A search by minimum direct gap among films that contain germanium

Which of 12 films that contain germanium has a minimum direct gap of 0.68 eV, within 0.03 eV? We calculate the minimum direct gap with PBEsol in GPAW, one candidate at a time.

Earlier calculations give the mean nearest-neighbour distance of each candidate, as the following table lists.

\begin{tabular}{lrrr}
\hline
candidate & crystal structure & film & mean nearest-neighbour distance (Å) \\
\hline
SiGeP2(010) & Cm & 6.9 Å & 2.2545 \\
GePbSeS(100) & Pmn2\_1 & 6.1 Å & 2.5403 \\
GeSnO4(010) & P2\_1/c & 4.9 Å & 1.8565 \\
Ge4Te2SeS(010) & Cm & 10.0 Å & 2.5527 \\
ZnGeAs2(11-20) & R3m & 4.0 Å & 2.3682 \\
LiGaGe(11-20) & P6\_3mc & 4.2 Å & 2.5350 \\
Ge2SnSe3(11-20) & P3m1 & 6.0 Å & 2.5288 \\
Si2Ge3C(010) & Cm & 3.6 Å & 2.0142 \\
Ge2TeS(010) & Cm & 10.0 Å & 2.5091 \\
GeSe(11-20) & R3m & 7.8 Å & 2.5716 \\
ZrGeTe4(110) & Cmc2\_1 & 7.7 Å & 2.7110 \\
GeS2(110) & I-42d & 9.8 Å & 2.1791 \\
\hline
\end{tabular}

The choice follows a trend from earlier results for films that contain germanium: those with a larger mean nearest-neighbour distance mostly have a smaller minimum direct gap. The search starts with ZnGeAs2(11-20), whose minimum direct gap comes out as 1.12 eV. The result lies above the target. We therefore turn to Ge4Te2SeS(010), whose mean nearest-neighbour distance of 2.5527 Å is larger, and obtain 0.71 eV. With this result, the search has found the crystal it needs.